**Screening films that contain yttrium by band gap**

Here we go through 10 films that contain yttrium, calculating the band gap of one at a time with r2SCAN in VASP 6.6.1, until one reaches 3.11 eV within 0.10 eV. The mean nearest-neighbour distance of each candidate is known from previous calculations and is given in the table.

| candidate | crystal structure | film | mean nearest-neighbour distance (Å) |
|---|---|---|---|
| RbYS2(11-20) | R-3m | 8.2 Å | 2.806 |
| Th3Y(111) | Cu3Au type | 8.6 Å | 3.494 |
| Ba2YNbO6(110) | Fm-3m | 6.0 Å | 2.112 |
| YSc5N6(010) | Cmmm | 13.6 Å | 2.228 |
| Y2Pd2Pb(100) | P4/mbm | 3.9 Å | 2.849 |
| YSb(001) | rock salt | 18.4 Å | 3.073 |
| YGa3(111) | Cu3Au type | 7.3 Å | 2.880 |
| YVO4(001) | I4_1/a | 8.3 Å | 1.816 |
| YRh2Si2(100) | I4/mmm | 6.0 Å | 2.489 |
| YWN3(001) | C2/c | 8.7 Å | 1.926 |

The choice is guided by a trend seen in earlier results for films that contain yttrium: a larger mean nearest-neighbour distance mostly means a smaller band gap.

First we calculate YSb(001) and obtain 0.00 eV.

This is too low, so we go to a crystal with a smaller mean nearest-neighbour distance: YVO4(001), whose mean nearest-neighbour distance is 1.816 Å. It gives 3.08 eV.

This crystal is the one we were looking for.